Task: among 13 crystals that contain cobalt, identify one whose density is 6.2 g/cm³ to within 0.3 g/cm³. The density is obtained with PBEsol calculations in CP2K 2026.2, one crystal at a time.

Each candidate's mean atomic mass is already available and is listed here.

| candidate | structure | mean atomic mass (u) |
|---|---|---|
| Al5CoNi3Cu | P4mm | 43.3 |
| LiCo2Sn | Heusler | 60.9 |
| CoNiPd2Si2Ge2 | Pm | 66.5 |
| Ta4CoP | P4/mcc | 135.6 |
| ScCo6Ge6 | P6/mmm | 64.2 |
| Co3PtSi2Ge2 | Pm | 71.7 |
| Co3IrSi4 | R3 | 60.2 |
| Ti4Co7Ge6 | Im-3m | 61.2 |
| Co3RuSi8 | R-3m | 41.9 |
| CoPtRu2Si8 | R-3m | 56.7 |
| LuCo6Ge6 | P6/mmm | 74.2 |
| Nb4CoP | P4/mcc | 76.9 |
| CoCuW | P3_112 | 102.1 |

We are guided by earlier results for crystals that contain cobalt: where the mean atomic mass is higher, the density is mostly higher as well.

First, Ti4Co7Ge6: 7.9 g/cm³. The result is too high, so a crystal with a lower mean atomic mass comes next: Al5CoNi3Cu, with a mean atomic mass of 43.3 u. It gives 6.0 g/cm³. The result agrees with the target of 6.2 g/cm³ within the tolerance, so this is the crystal sought.